### Screening crystals of space group P-6m2 for a target longitudinal speed of sound

The question is which of 16 crystals of space group P-6m2 has a longitudinal speed of sound of 6.031 km/s, within 0.100 km/s. The longitudinal speed of sound is calculated one candidate at a time with MACE-MPA-0 in MACE 0.3.16. The known mean atomic mass of each candidate is given in the following table.

```
candidate,mean atomic mass (u)
NiRu5,94
TiNb4C2N3,49
InNi2Ag,85
ZrHfCN,74
ZrCo6Si3Ge3,57
NiAg9,103
TaVC2,64
Zr6AlSiC4,54
SiGe,50
Sc2AlInO6,33
AlNi3Bi,82
Cu3Pd3Sn2,93
RbCa4AsO3,41
NbCo6W,79
Nb2MoCN2,54
Rh6WMo,112
```

For crystals of space group P-6m2, earlier results link the mean atomic mass and the longitudinal speed of sound. Where the mean atomic mass is higher, the longitudinal speed of sound is mostly lower. This guides the selection.

We start with NiAg9. The calculation gives 3.554 km/s. The target is higher than this result. A candidate with a lower mean atomic mass is therefore chosen. ZrCo6Si3Ge3, at 57 u, gives 6.582 km/s. The target is estimated at a mean atomic mass of about 65 u by a straight line through the last two points, and TaVC2, with 64 u, is the closest remaining choice. It gives 7.350 km/s. TaVC2 does not follow the rule of thumb. Its result lies further from the target, so other factors besides mean atomic mass matter. Since the value exceeds the target, the next candidate is InNi2Ag, whose mean atomic mass is higher at 85 u. Its result is 4.015 km/s. From a linear estimate through the last two points, the target lies at a mean atomic mass of about 72 u. ZrHfCN, at 74 u, comes closest and returns 6.510 km/s. A straight line through the last two results puts the target at a mean atomic mass of about 76 u. Of the crystals left, NbCo6W comes nearest with 79 u, and it gives 6.024 km/s. This crystal meets the requirement. The search ends after six runs.